# Band gap across crystals of space group R3m: locating a match

The search covers 13 crystals of space group R3m. Goal: a band gap of 2.44 eV, within 0.08 eV. Each candidate is run separately with HSE06 in VASP. The mean atomic mass is already known for every candidate:

```
candidate   mean atomic mass (u)
GaCdAsSe                    84.0
ZnAl4As4Se                  55.2
ZnHg2PbTe4                 148.0
InAgSeS                     83.4
CuSiBiS                     83.2
ZnSe                        72.2
ScCdPS                      55.1
MgHg2PbTe4                 142.9
MgHg3Se2S2                 106.0
Mg2Zn3Se4S                  59.3
ZnGaAsS                     60.5
Sn4S7O                      59.6
AlCdAsS                     61.6
```

For crystals of space group R3m, a higher mean atomic mass has mostly come with a smaller band gap in earlier results, and the choice uses this.

1. To begin, ScCdPS was calculated. It gives 2.83 eV.
2. Above target, so ZnSe is chosen for its higher mean atomic mass of 72.2 u. It yields 2.38 eV.

With this result, the crystal sought is identified.